Tuning the effective hole mass of Si2GeN4 (P2_1/m) by biaxial strain in the (010) plane

Exercise: at which biaxial strain in the (010) plane does the effective hole mass of Si2GeN4 (P2_1/m) reach 1.066 mₑ, within 0.007 mₑ? Calculations with PBEsol in VASP answer this. Runs are possible only at -1, -0.5, 0, +0.5 and +1 %.

At 0 %, the first run gives 1.112 mₑ. One run above the target fixes no direction, so a second is made at -0.5 %, giving 1.091 mₑ. Drawing a straight line through the last two points puts the target near -1.10 %. We run the nearest setting, -1 %, and get 1.066 mₑ. Close enough to 1.066 mₑ, within the tolerance. Done.